The question is which of 10 crystals that contain silver has a band gap of 1.063 eV, within 0.090 eV. The band gap is calculated with HSE06 in VASP 6.6.1, one candidate after the other.

Earlier calculations give the formation energy of every candidate. The values are listed below.

| candidate | structure | formation energy (eV/atom) |
|---|---|---|
| ScAg2BiS4 | P2/m | −0.7975 |
| Sc4CuAg3O8 | R-3m | −2.4577 |
| AlAgSeS | I2_12_12_1 | −0.8286 |
| InAgSeS | R3m | −0.4382 |
| AgInTe2 | I-42d | −0.4178 |
| LaAlAg2O4 | C2/m | −1.9867 |
| CdAg2SnTe3S | Cc | −0.3355 |
| Ag2HgSiTe3S | Cm | −0.2522 |
| CaInAgSe3 | Cm | −0.9901 |
| AlAgS2 | P3m1 | −0.8131 |

In earlier results for crystals that contain silver, the formation energy and the band gap mostly move in opposite directions. A higher formation energy points to a smaller band gap. This guides the search.

Candidate 1 is CaInAgSe3, with a result of 1.312 eV. Above the target, so we move to a higher formation energy. AlAgS2 has −0.8131 eV/atom and gives 2.858 eV. The result for AlAgS2 does not follow the rule of thumb. So formation energy does not explain everything. The search continues. As the result is too high, the search moves to a higher formation energy, choosing Ag2HgSiTe3S (−0.2522 eV/atom). This gives 1.117 eV. This crystal is the match. The search took three runs.